# On the share of Pt replaced by Cu needed for a given density in Pt (fcc)

To find the share of Pt replaced by Cu that brings the density of Pt (fcc) to 9.39 g/cm³ within 0.60 g/cm³, runs with PET-OMAD-S in UPET are made at several settings. Runs could be performed at 0, 25, 50, 75 and 100 % and at no other settings.

The search begins at 75 %, which gives 13.00 g/cm³.

This is too high, and one run does not show which way to go, so a second run is made at 100 %. It gives 9.32 g/cm³.

The result falls within the tolerance, which concluded the search.